Which of 12 crystals of space group P-43m that contain tellurium has a transverse speed of sound of 1.00 km/s, within 0.03 km/s? The transverse speed of sound is calculated with PBE in VASP for one candidate at a time.

For each candidate, the volume per atom is already available from earlier calculations. Values are listed below.

```
candidate	volume per atom (Å³)
Cd4TeS3	28.43
Cd4Te3Se	34.57
Li3SbTe4	39.81
Mg4TeSe3	28.66
SrLi3AlTe4	31.88
Cd4Te3S	33.48
SrLi3GaTe4	32.10
Zn4TeSe3	25.04
SrLi3ScTe4	34.49
Hg4Te3Se	35.32
SrLi3InTe4	34.49
Cd4TeSe3	31.36
```

Earlier results for crystals of space group P-43m that contain tellurium show that those with a larger volume per atom mostly have a lower transverse speed of sound. This guides the choice of candidates.

Starting with Cd4Te3S, the calculation gives 1.59 km/s.

Above target. Li3SbTe4, whose volume per atom is larger at 39.81 Å³, gives 0.99 km/s.

This crystal matches the target of 1.00 km/s. The search ends after two runs.